The question addressed here is at which uniaxial strain along z the pressure of TiC (rock salt) reaches -4.9 GPa, within 0.3 GPa, and calculations with the unnamed plane-wave code at the r2SCAN level are used to answer it. Because runs can be performed only at +0.5, +1, +1.5, +2, +2.5 and +3 %, the discussion that follows is confined to these settings.

At +2.5 %, the initial calculation yields -5.9 GPa. The result so far was too low, and since stretching a crystal lowers the pressure in it, the next run used +2 %, which gave -4.8 GPa. This lies within the tolerance, and the search ended there.